Setting the lattice parameter c of TiCo6SiGe5 (P6mm) by pressure

Calculations with PBEsol in GPAW determine at which pressure the lattice parameter c of TiCo6SiGe5 (P6mm) reaches 7.5567 Å, to within 0.0060 Å. No setting other than 0, 5, 10 and 15 GPa can be run.

The search starts at 0 GPa, which gives 7.6326 Å. So far the result is too high. Because pressure usually shortens the lattice parameters, the search moves to 5 GPa. The result there is 7.5913 Å. A straight line through the last two runs reaches the target at about 9.2 GPa. The nearest available setting, 10 GPa, gives 7.5533 Å. This is within the tolerance, so the search ends.